**Screening crystals that contain carbon for a given shear modulus**

Among 14 crystals that contain carbon, we look for a shear modulus of 157.98 GPa within 4.00 GPa, calculating one candidate after another with PET-OMAD-S in UPET 0.3.1. Earlier calculations already provide the formation energy for every candidate, listed here.

```
candidate         formation energy (eV/atom)
Zr2Ti2CN3 (R3m)                      −1.6874
NbVC2 (C2/m)                         −0.5306
Hf3CN2 (C2/m)                        −1.6948
HfTi3C2N2 (Pmm2)                     −1.4923
Sb4C3 (R-3m)                          1.1702
TiSi3C4 (Amm2)                       −0.1239
Hf2Ti2CN3 (R3m)                      −1.7108
TaMo3C4 (Cmmm)                       −0.1056
Ta2Nb3WC6 (C2/m)                     −0.5163
Ta2V2CN (P3m1)                       −0.7676
ZrTa4C5 (Immm)                       −0.7666
V4AsPC2 (P-3m1)                      −0.7156
GeSn6C5 (Pmm2)                        0.7245
VW3CN3 (Cm)                          −0.3915
```

Among crystals that contain carbon, a higher formation energy has mostly gone with a lower shear modulus in earlier results, and the search uses this as a guide.

The first result, for GeSn6C5, is 64.97 GPa. This is too low, so the next candidate has a lower formation energy: HfTi3C2N2, with −1.4923 eV/atom. It gives 175.65 GPa. The result exceeds the target. We move to a higher formation energy and take ZrTa4C5 (−0.7666 eV/atom), which yields 155.48 GPa. This is within the tolerance, so this crystal is the one sought.